Worked exercise: from a list of 9 films that contain sulfur, identify one with an electron affinity of 2.89 eV, give or take 0.10 eV. The calculations use HSE06 in Quantum ESPRESSO 7.5 and are done one by one. All geometries were taken from earlier relaxations with r2SCAN.

We begin with the band gap of each candidate, known from previous calculations and set out below.

| candidate | crystal structure | film | band gap (eV) |
|---|---|---|---|
| LaCuSO(100) | P4/nmm | 7.9 Å | 2.76 |
| ZrS2(100) | Pca2_1 | 6.4 Å | 2.07 |
| MgNb2S4(001) | Pnnm | 6.7 Å | 0.55 |
| CaSO4(001) | Cmcm | 10.5 Å | 7.19 |
| Zr2HfS6(10-10) | P-3m1 | 8.1 Å | 2.03 |
| NaHS(001) | P2_1/m | 11.6 Å | 4.31 |
| HgS(10-10) | wurtzite | 14.4 Å | 0.95 |
| SrS(001) | rock salt | 14.9 Å | 3.50 |
| Ba2S3(110) | I4_1md | 4.2 Å | 2.77 |

Previous results for films that contain sulfur suggest that a larger band gap generally accompanies a smaller electron affinity. The choice of candidate is guided by this.

For the first candidate, NaHS(001), we obtain an electron affinity of 1.63 eV.

Too low, so a smaller band gap is wanted. We take LaCuSO(100) (2.76 eV), which yields 1.84 eV.

The target has not been reached, and so the next choice is Zr2HfS6(10-10), with a smaller band gap (2.03 eV). This gives 5.08 eV.

Too high, so a larger band gap is wanted. We take ZrS2(100) (2.07 eV), which yields 2.85 eV.

So this is the crystal we were seeking, and no further candidates need be examined.